Searching crystals of two elements for a given volume per atom

Goal: find, among 11 crystals of two elements, a crystal with a volume per atom of 32.8 Å³, within 1.0 Å³. We run PBE in VASP 6.6.1 on one candidate at a time. For guidance, this is the known mean atomic mass of each candidate:

| candidate | structure | mean atomic mass (u) |
|---|---|---|
| Hf4B3 | P1 | 106.6 |
| CdS5 | P2_12_12 | 45.5 |
| AsTe2 | P4mm | 110.0 |
| Ba2B5 | P6/mmm | 47.0 |
| Cd3I2 | P-6m2 | 118.2 |
| BAs | I4_1md | 42.9 |
| Sn4Te | Pm-3m | 120.5 |
| Nb3Sn | Cu3Au type | 99.4 |
| Si3C2 | I4/mmm | 21.7 |
| Ba3Hf | Cu3Au type | 147.6 |
| As3O2 | P6_3/mmc | 51.4 |

In crystals of two elements, the trend from earlier results is that the volume per atom is mostly larger where the mean atomic mass is higher. We'll let that guide the choice.

First up is Ba2B5: 18.3 Å³. Too low. Next is Nb3Sn, whose mean atomic mass is higher at 99.4 u, and it gives 18.9 Å³. Since the result is below the target, we pick Sn4Te with its higher mean atomic mass of 120.5 u. That gives 40.3 Å³. Fitting a straight line through the last two results, we'd want a mean atomic mass of roughly 113.1 u. AsTe2 comes closest among the rest at 110.0 u. It gives 32.6 Å³. That's within the tolerance of the target, so we have found our crystal.